**Finding the biaxial strain in the (001) plane that gives NbFeO4 (P2/c) a wanted density**

The aim is to find the biaxial strain in the (001) plane at which NbFeO4 (P2/c) has a density of 5.16 g/cm³, to within 0.01 g/cm³. Runs are made with MACE-MPA-0 in MACE 0.3.16. The calculations are limited to -2, -1, 0, +1 and +2 %, and no other settings are possible.

We start at −2 % and obtain 5.28 g/cm³. Current value: too high. Because stretching a crystal usually lowers its density, the search moves toward −1 %. Result: 5.22 g/cm³.

The linear estimate from the last two runs is about 0.0 %. The nearest setting that can be used is 0 %. It gives 5.16 g/cm³. With this, the target 5.16 g/cm³ is met within the tolerance. The search is complete.